## A crystal with the target density among crystals of four elements

I want to find which of 12 crystals of four elements has a density of 7.91 g/cm³, within 0.20 g/cm³. I calculate the density one candidate at a time with PET-OMat-S in UPET.

The mean atomic mass is already known for every candidate and is listed below.

```
candidate           mean atomic mass (u)
Zr2NbVO8 (Cmm2)                    37.86
Fe5CoPd3Rh (P4mm)                  76.03
Mg2HfSiO6 (R3)                     35.12
HfTi2WO8 (Pmmm)                    48.84
Hf2Ti3B2C3 (Cm)                    55.82
Zr2TiNbN2 (Amm2)                   58.54
Hf2PtWSi4 (Pm)                    106.03
Fe6SiGeSn (P-6)                    61.61
TiAl3CuPt (Amm2)                   64.57
WSiSn2O8 (R3m)                     48.11
Co2Ni2SiGe (P-6m2)                 55.99
Nb2Si2Ge3C (Amm2)                  58.99
```

I rely on a trend seen in earlier results for crystals of four elements: those with a higher mean atomic mass mostly have a higher density. The first run, on Zr2NbVO8, gives 5.08 g/cm³. To bring the value up I go to a higher mean atomic mass: Fe6SiGeSn at 61.61 u gives 7.72 g/cm³. This crystal meets the target within the tolerance, and I stopped after two runs.